We search 10 crystals that contain potassium for a maximum zone-centre phonon frequency without LO shift of 859.68 cm⁻¹, within 20.00 cm⁻¹, calculating one candidate at a time with MACE-MPA-0 in MACE. From earlier calculations we already have the bulk modulus of each candidate, and we put them in a table.

| candidate | structure | bulk modulus (GPa) |
|---|---|---|
| Rb3K3Bi2 | P-6m2 | 10.1 |
| K2TaVO6 | Amm2 | 88.1 |
| RbKSb2O6 | P4/mmm | 126.3 |
| KLaHfO4 | P4/nmm | 77.6 |
| KLiTi4O8 | F-43m | 129.2 |
| KInP2O7 | C2 | 26.1 |
| KYHf2O6 | Fm-3m | 163.8 |
| Rb2K2Br2O | I4/mmm | 14.6 |
| K2TiO3 | Immm | 73.6 |
| KBaHfNbO6 | F-43m | 161.8 |

For crystals that contain potassium, earlier results tell us something useful: when the bulk modulus is higher, the maximum zone-centre phonon frequency without LO shift is mostly higher too. So we let the bulk modulus steer the search.

1. We begin with KLiTi4O8 and get 699.89 cm⁻¹.
2. The result is below the target, so we go for a higher bulk modulus. With KBaHfNbO6, at 161.8 GPa, we get 799.73 cm⁻¹.
3. That is too low, so we pick a crystal with a higher bulk modulus: KYHf2O6, at 163.8 GPa, which gives 861.23 cm⁻¹.

This crystal meets 859.68 cm⁻¹, and we need to look no further.